This section determines, by PBEsol calculations in VASP 6.6.1, the strain along [0001] under uniaxial stress for which the maximum zone-centre phonon frequency without LO shift of Zn2SeS (P3m1) is 304.89 cm⁻¹, within 0.60 cm⁻¹. Calculations can be carried out only at the following settings: -2.25, -1.5, -0.75 and 0 %.

The first run, at 0 %, gives 301.64 cm⁻¹. The value from the first run was too low, and that run already used an extreme setting. So the search can only go one way. −1.5 % comes next and gives 309.05 cm⁻¹.

A straight line through the last two runs reaches the target at about −0.66 %. The nearest available setting, −0.75 %, gives 305.29 cm⁻¹. This satisfies the tolerance. In total the search comprised three runs.